Among 10 films that contain oxygen, we look for a band gap of 2.659 eV, with a tolerance of 0.200 eV. The band gap is calculated with PBEsol in GPAW, one crystal after another.

The mean nearest-neighbour distance of each candidate is known from previous calculations and is given in the table.

```
candidate      crystal structure                    film  mean nearest-neighbour distance (Å)
SnSiO4(010)                 Cmmm                  16.1 Å                               1.8499
ZrSiO4(001)               I4_1/a                   7.8 Å                               1.7415
Al2SiO5(001)                Cmcm                   4.5 Å                               1.7475
Zr3Se2O4(001)                  –  8 Å, Se at the surface                               2.1668
KBrO4(001)                I4_1/a                  13.0 Å                               1.8470
BaZnSO(100)                 Cmcm                   5.9 Å                               2.2085
NaCoO2(11-20)               R-3m                   4.3 Å                               1.9618
TaNb3O8(010)                Cmmm                   7.0 Å                               1.9368
Nb2O5(110)                  C2/m                   3.7 Å                               1.8229
CO2(0001)                 P3_121                   7.7 Å                               1.3317
```

For films that contain oxygen, earlier results suggest that as the mean nearest-neighbour distance rises, the band gap tends to fall. That helps in choosing which candidate to try.

The search begins with TaNb3O8(010). Its calculated band gap is 0.000 eV. This is too low, so we go to a crystal with a smaller mean nearest-neighbour distance: ZrSiO4(001), whose mean nearest-neighbour distance is 1.7415 Å. It gives 4.167 eV. A linear estimate from the last two results places the target near a mean nearest-neighbour distance of 1.8122 Å. The closest remaining candidate is Nb2O5(110), with 1.8229 Å. It gives 2.688 eV. This crystal meets the target of 2.659 eV, so the search stops after three runs.